Among 15 crystals of space group P4mm, one with a volume per atom of 21.85 Å³ within 0.50 Å³ is sought. Candidates are calculated one after the other with PBE using VASP 6.6.1. Values of the mean atomic mass, available beforehand for every candidate, are collected in the table below.

```
candidate   mean atomic mass (u)
Li3YPdIr3                  99.10
Nb3ReTe                   118.51
Sc2GaSbAs2                 71.87
KAl3O                      27.21
Sc3BN2                     28.95
Mg3BiSb                    80.73
Sc3ZrF2                    44.01
LiHf3Si                   114.10
MgHf2O                     99.32
Si3Bi2Te2                 108.20
Nb2SnTe3                  114.55
ScAl2P3                    31.97
ZnBe4Se                    30.07
Li3SeF                     23.76
TiSi2                      34.68
```

As earlier results for crystals of space group P4mm show, those with a higher mean atomic mass mostly have a larger volume per atom as well, and this relationship informs the order in which candidates are examined.

The search begins with Li3YPdIr3, for which the calculation gives 16.98 Å³. To raise the result, a candidate with a higher mean atomic mass is selected, namely Nb3ReTe (118.51 u). It yields 21.74 Å³. With this result, the crystal sought has been found, the target of 21.85 Å³ having been met after two runs.